We wish to know the biaxial strain in the (0001) plane at which the minimum direct gap of B2PN (R3m) comes to 1.31 eV, give or take 0.01 eV. Calculations with r2SCAN, carried out in GPAW, will settle the question. It should be borne in mind that the atomic positions and cell shapes come from a prior relaxation with PBE. It should be borne in mind that the computations are limited to 0, +1, +2 and +3 %.

Starting at 0 %, the result is 1.51 eV. The opening run, at an extreme setting, gave too high a value. That leaves settings on a single side. Next is +2 %, with a result of 1.40 eV. Drawing a straight line through the two most recent results, we expect the target near +3.6 %. We therefore run at +3 %, the closest setting to hand, and obtain 1.31 eV. With 1.31 eV at +3 %, the target of 1.31 eV is met. In total three runs were needed.